**Screening of crystals of space group F-43m that contain selenium for a target density**

The search concerned 10 crystals of space group F-43m that contain selenium. A density of 6.4 g/cm³, with a tolerance of 0.1 g/cm³, was to be found, and the candidates were calculated one at a time at the PBEsol level with the unnamed code. The mean atomic mass, already known for each candidate, is listed in the following table.

| candidate | mean atomic mass (u) |
|---|---|
| Ga5CuSe8 | 74.6 |
| LiInCo4Se8 | 70.7 |
| Cr4GaSe8 | 70.0 |
| Cr4InAuSe8 | 82.3 |
| InCo4AuSe8 | 84.2 |
| GaW4Se8 | 110.5 |
| Cu8Se3O | 63.4 |
| LiMn4AlSe8 | 63.2 |
| Ta4InTe4Se4 | 128.1 |
| Ta4GaTe4Se4 | 124.6 |

For crystals of space group F-43m that contain selenium, it was found earlier that the density is mostly higher where the mean atomic mass is higher. This trend is used in selecting candidates. Ta4InTe4Se4 was calculated first, yielding a density of 8.3 g/cm³. Since the last result was too high, a candidate with a lower mean atomic mass was taken. For InCo4AuSe8 (84.2 u), 7.4 g/cm³ was obtained. A result above the target was obtained, so Cu8Se3O was selected, having a lower mean atomic mass of 63.4 u. The calculation gave 5.3 g/cm³. Drawing a straight line through the previous two results pointed to a mean atomic mass of about 74.3 u. Among those left, Ga5CuSe8 (74.6 u) was closest. Its result was 5.8 g/cm³. A linear estimate from the last two results indicated a mean atomic mass of about 88.0 u. The nearest remaining candidate, Cr4InAuSe8 (82.3 u), yielded 6.4 g/cm³. This crystal is therefore the one that was sought, and the search is ended.